Finding the pressure at which Fe3Ni (Fm-3m) reaches a given lattice parameter a

I looked for the pressure at which the lattice parameter a of Fe3Ni (Fm-3m) comes to 5.5842 Å, within 0.0070 Å, using EAM in LAMMPS. Runs are possible only at 0, 3, 6, 9 and 12 GPa.

I started at 0 GPa, which gives 5.7181 Å.

The value so far is too high. Since pressure usually shortens the lattice parameters, the next run was 3 GPa, which gave 5.6827 Å.

The last two runs give a linear estimate of about 11.3 GPa. The next run is at 12 GPa, the nearest setting, and gives 5.5871 Å.

The result is within the tolerance. The search is finished after three runs.